Calculations with MACE-MPA-0 in MACE 0.3.16 are used to find the strain along [100] under uniaxial stress at which SrO2 (I4/mmm) attains a uniaxial stress of -2.51 GPa, to within 0.30 GPa. Calculations are available only at the settings -2, -1, +1 and +2 %.

A first calculation at +1 % yields 1.32 GPa. It is known that more stretching needs more tensile stress. As the result so far is too high, the search moves to -2 %, where the value is -2.35 GPa. This is within the tolerance, and the search ends after two runs.